## Finding the biaxial strain in the (010) plane that gives KTaCu2Se4 (Ama2) the wanted band gap

For KTaCu2Se4 (Ama2), the task is to tune the biaxial strain in the (010) plane until the band gap is 1.733 eV to within 0.010 eV. The calculations were done with r2SCAN in VASP. Runs are limited to -2, -1, 0, +1 and +2 %, and no other settings are available.

I started at 0 % and got 1.887 eV.

Too high. With only one point it isn't clear which way to move, so I tried -2 % next and got 1.728 eV.

Good enough, as it's inside the tolerance, and the search ends there.